The aim here is to find the biaxial strain in the (0001) plane at which the density of Zr2Hf2C3N (R-3m) equals 10.51 g/cm³ to within 0.03 g/cm³. The calculations use PBEsol as implemented in VASP 6.6.1. Calculations are available only at -3.6, -2.4, -1.2 and 0 %.

The search starts at 0 %, where the result is 9.96 g/cm³. It is known that stretching a crystal usually lowers its density. Given a result that is too low, the search continued with -1.2 %, which gave 10.13 g/cm³. A straight line through the last two runs reaches the target at about -3.9 %. The nearest available setting is -3.6 %, which gives 10.50 g/cm³. The result is close enough to 10.51 g/cm³ to lie within the tolerance, so the search stops here.